Finding the thickness of a film with (10-10) faces that gives AlP (wurtzite) a target minimum direct gap

At which thickness of a film with (10-10) faces does the minimum direct gap of AlP (wurtzite) reach 1.814 eV, within 0.001 eV? We answer this with PBEsol calculations in Quantum ESPRESSO 7.5. Only the settings 6.7, 10, 13.4 and 16.7 Å can be used.

The search begins at 13.4 Å, which gives 1.817 eV. Too high. A second run at 6.7 Å is needed to see the trend. It gives 2.029 eV.

The direction was wrong. At 16.7 Å, on the other side, the result is 1.814 eV. This value is within the tolerance of the target. The search took three runs in total.